We look for an ionisation energy of 5.105 eV, within 0.100 eV, among 15 films that contain silicon. Each candidate is calculated separately. The method is SCAN, the program VASP. We did not relax the structures again. They had been relaxed with PBE before.

Below is the band gap of each candidate, as found in earlier calculations.

| candidate | crystal structure | film | band gap (eV) |
|---|---|---|---|
| Si4SeO7(010) | – | 9 Å, Se at the surface | 1.03 |
| SiGe(110) | zinc blende | 6.0 Å, H-capped | 1.82 |
| CdSiN2(11-20) | R3m | 9.5 Å | 0.49 |
| Si5Ge(100) | Imm2 | 7.8 Å, H-capped | 1.46 |
| Si5Te2O8(001) | – | 9 Å, Te at the surface | 1.85 |
| SiGe2Sn(100) | C2/m | 20.5 Å, H-capped | 0.19 |
| SiGe2C3(010) | Cm | 6.4 Å | 0.37 |
| SiGe2(100) | I-4m2 | 8.0 Å, H-capped | 1.44 |
| Si2N2O(110) | Cmc2_1 | 18.9 Å | 4.19 |
| Si3N4(0001) | P6_3/m | 5.9 Å | 2.55 |
| SiC2(11-20) | P3m1 | 8.8 Å | 0.16 |
| Si5Se2O8(001) | – | 9 Å, Se at the surface | 2.79 |
| SiO2(001) | P4_12_12 | 7.1 Å | 3.93 |
| SnSiO4(100) | P-42_1m | 9.1 Å | 2.29 |
| SiGeO4(001) | P2_1/c | 7.1 Å | 3.57 |

Earlier results hold a useful hint for films that contain silicon. Those with a larger band gap tend to have a higher ionisation energy. So the band gap guides the search.

We start with SiO2(001). The result is 8.490 eV.

The result is too high. A crystal with a smaller band gap should help. We choose SiGe2C3(010), at 0.37 eV, and get 4.875 eV.

A linear estimate through the two most recent results gives a band gap of about 0.60 eV. Of the candidates still available, CdSiN2(11-20) lies nearest at 0.49 eV, and its result is 5.155 eV.

The result is close enough to 5.105 eV, and the search stops here.